The task is to find, among 14 crystals of space group Amm2, one whose density equals 6.36 g/cm³ within 0.20 g/cm³. Calculations with PBE+D3(BJ) in CP2K are done one candidate at a time.

For every candidate, the mean atomic mass is already known. The table lists it.

| candidate | mean atomic mass (u) |
|---|---|
| GaB5P3N3 | 21.6 |
| B4Sb3As | 60.4 |
| GePb4C3 | 117.2 |
| SrCa3Zn2As4 | 63.8 |
| CsSnIBr2 | 107.7 |
| Si4GeC3 | 27.6 |
| In4Sb3As | 112.4 |
| Ga3InSb2As2 | 89.7 |
| MgZn3Te4 | 91.4 |
| Si4Ge3C | 42.8 |
| Au2IBr | 150.2 |
| In3Ag2Au | 126.2 |
| GeSn4C3 | 72.9 |
| Ga2In2Sb3As | 101.2 |

Earlier results for crystals of space group Amm2 show a pattern. Those with a higher mean atomic mass mostly have a higher density. This guides the choice of candidates.

The search starts with GePb4C3, which gives 8.61 g/cm³.

This is too high. The next candidate should have a lower mean atomic mass. We take GeSn4C3, with a mean atomic mass of 72.9 u. It gives 6.25 g/cm³.

This is the crystal we were looking for.